**Minimum direct gap of InAgO2 (R-3m) as a function of pressure**

Question: at which pressure does the minimum direct gap of InAgO2 (R-3m) reach 1.324 eV, within 0.020 eV? Calculations with PBEsol in VASP answer it. The calculations can be done at 0, 5, 10 and 20 GPa and at no other setting.

A first calculation at 0 GPa yields 1.000 eV. The first run used a setting at one end of the range. Its result was too low. Only settings on one side remain. The next run uses 10 GPa and gives 1.194 eV.

By a linear estimate the target lies near 16.7 GPa. The nearest setting available is 20 GPa. Result: 1.325 eV. The target was 1.324 eV. This result is within the tolerance, so the search ends.